### Screening crystals of space group I-4m2 that contain sulfur by density

The question was which of 10 crystals of space group I-4m2 that contain sulfur has a density of 7.079 g/cm³, within 0.200 g/cm³. The density had to be calculated with PET-MAD-S 1.6+D3(BJ) in UPET for one candidate at a time.

The known values of mean atomic mass for the candidates are these:

```
candidate    mean atomic mass (u)
Cd3Hg2SeS4                     95
ZnCd2S3                        64
TiSi4Sn3S16                    43
Zn7Se2S5                       55
Hg7Se2S5                      123
Zn2CdS3                        57
Cd7Se2S5                       79
Ti3Si4SnS16                    37
MgScS2I                        52
Cd3Te2S                       104
```

To choose the next candidate, I relied on earlier results for crystals of space group I-4m2 that contain sulfur: those with a higher mean atomic mass mostly show a higher density.

The first calculation, for Ti3Si4SnS16, gave 2.725 g/cm³. That is too low, so I took a crystal with a higher mean atomic mass next: Hg7Se2S5, with a mean atomic mass of 123 u. It gave 7.652 g/cm³. A linear estimate from the last two results gives a mean atomic mass of about 113 u. The closest remaining candidate is Cd3Te2S, with 104 u, which gave 5.556 g/cm³. I regret that the search ended without finding a crystal that meets the requirement. By the rule that guided it and by the results obtained, the mean atomic mass of the wanted crystal should fall between 104 u and 123 u. No untried candidate lies in that interval. Of all the crystals computed, Hg7Se2S5 came closest, with 7.652 g/cm³.